We want to know at what biaxial strain in the (0001) plane the minimum direct gap of MgZn2S3 (P3m1) comes to 2.11 eV, give or take 0.02 eV. To find out, we run LDA in GPAW. Runs can only be done at the following settings: 0, +1, +2 and +3 %.

Our starting point is 0 %, with a result of 2.31 eV. The first run used the setting at one end of the range, and its result was already too high. That leaves only the settings on one side, so the next run uses +1 %, which gives 2.24 eV. The linear estimate from the last two runs is about +2.9 %. At +3 %, the nearest available setting, we get 1.98 eV. From the last two runs, a linear estimate puts the target at roughly +2.0 %. We run at +2 %, as close as we can get, and obtain 2.11 eV. That is close enough to 2.11 eV, and the search ends after four runs.